**AlAsO4 (P3_121): finding the biaxial strain in the (0001) plane that gives the wanted minimum direct gap**

At what biaxial strain in the (0001) plane does the minimum direct gap of AlAsO4 (P3_121) reach 3.84 eV, within 0.01 eV? We answer this with PBE+D3(BJ) calculations in VASP. The geometry of each crystal was relaxed earlier, using PBE. The calculations can be done at 0, +1, +2 and +3 %. No other settings are available.

Our first setting is +1 %. It gives 3.82 eV. Too low. We do not yet know which way the setting should move. A second run at +2 % gives 3.79 eV. Using a straight line through the last two runs, we expect the target near +0.3 %. The closest setting is 0 %, and it gives 3.84 eV. The search ends here, after three runs, since this result meets the target within the tolerance.